One candidate at a time, the formation energy is calculated with SevenNet-0 in SevenNet 0.13.0 until one of 13 crystals that contain hafnium gives -1.72 eV/atom within 0.10 eV/atom. The table gives the known mean atomic mass of each candidate.

```
candidate    structure  mean atomic mass (u)
Lu2Hf2O7         Fd-3m                  74.4
Hf3GeO8           C2/m                  61.3
Zr2Hf2TiWN6         C2                  71.3
HfSi3C4           P3m1                  38.8
HfTiO4          I4_1/a                  48.4
MgHf2Nb           Pmm2                 118.5
BaNaHfBiO6    P4_2/mmc                  64.4
HfVGe2          P4/mmm                  93.7
ZrHfTaNb2N5       Imm2                  70.7
BaSrHfSnO6       F-43m                  61.8
HfNbPb2O6         I4mm                  78.2
HfVW2N2           P4mm                 104.2
Zr2HfNbO8         Amm2                  48.5
```

Among crystals that contain hafnium, those with a higher mean atomic mass have mostly had a higher formation energy in earlier results. The choice follows this trend.

First run on HfVGe2: -0.18 eV/atom.

A lower mean atomic mass should lower the result. Candidate ZrHfTaNb2N5 (70.7 u) gives -1.28 eV/atom.

Linear estimate from the last two results: mean atomic mass about 61.5 u. Closest remaining candidate Hf3GeO8 (61.3 u) gives -3.05 eV/atom.

Being below the target, this result points to a crystal with a higher mean atomic mass. BaNaHfBiO6, whose mean atomic mass is 64.4 u, gives -2.26 eV/atom.

End of search, four runs in total. By the results and the rule used to choose candidates, the mean atomic mass sought lies between 64.4 u and 70.7 u. No untried candidate has a mean atomic mass in this window. Closest: ZrHfTaNb2N5, with -1.28 eV/atom.